For AlGaPN (P3m1), the thickness of a film with (11-20) faces is varied until the ionisation energy comes to 6.1 eV, within 0.1 eV. The calculations use HSE03 in VASP 6.6.1. The crystal structures had been relaxed beforehand with r2SCAN. Runs are possible at 3.5, 5.2, 7 and 8.7 Å only.

The search begins at 8.7 Å, which gives 5.3 eV. The value from the first run, taken at a range limit, is under the target. The search continues on the one open side with 7 Å, which gives 5.6 eV. Not yet far enough. The search continues to 5.2 Å, where the result is 5.7 eV. The last step went in the right direction but not far enough. The next run, at 3.5 Å, goes further and gives 6.1 eV. This matches the target within tolerance. Four runs in total.